In this example we had 11 crystals of space group R-3c and wanted to find one with a shear modulus of 111 GPa, within 5 GPa. We calculated the shear modulus with r2SCAN in the unnamed plane-wave code, one candidate at a time.

The mean nearest-neighbour distance of each candidate was already known from earlier calculations. We listed these values in the table below.

| candidate | mean nearest-neighbour distance (Å) |
|---|---|
| In2S3 | 2.5691 |
| In2O3 | 2.1299 |
| Ga2O3 | 1.9253 |
| CdCO3 | 1.4887 |
| Y2O3 | 2.2359 |
| Ga2S3 | 2.3898 |
| TaAgO3 | 2.0802 |
| GaBO3 | 1.4995 |
| Sc2O3 | 2.0648 |
| AlBO3 | 1.4869 |
| Al2O3 | 1.8559 |

Our choice was guided by earlier results for crystals of space group R-3c. In those, a larger mean nearest-neighbour distance had mostly come with a lower shear modulus.

The first candidate was Ga2S3, and its shear modulus came out as 33 GPa.

The result was below the target. We therefore picked Al2O3, with a smaller mean nearest-neighbour distance of 1.8559 Å, and got 165 GPa.

We drew a straight line through the last two results. It reached the target at a mean nearest-neighbour distance of about 2.0743 Å, so we took TaAgO3, the closest remaining candidate at 2.0802 Å. It gave 80 GPa.

Using a linear estimate from the last two results, we expected the target at a mean nearest-neighbour distance of about 1.9984 Å. Among the remaining candidates, Sc2O3 was nearest, at 2.0648 Å. It gave 89 GPa.

Since the value was too low, the next candidate needed a smaller mean nearest-neighbour distance. We took Ga2O3 (1.9253 Å), which gave 104 GPa.

At this point the search stopped without a match. Based on the results so far and the rule that guided the search, the crystal we wanted should have had a mean nearest-neighbour distance between 1.8559 Å and 1.9253 Å, but none of the untried candidates fell in that range. The closest result came from Ga2O3, with 104 GPa.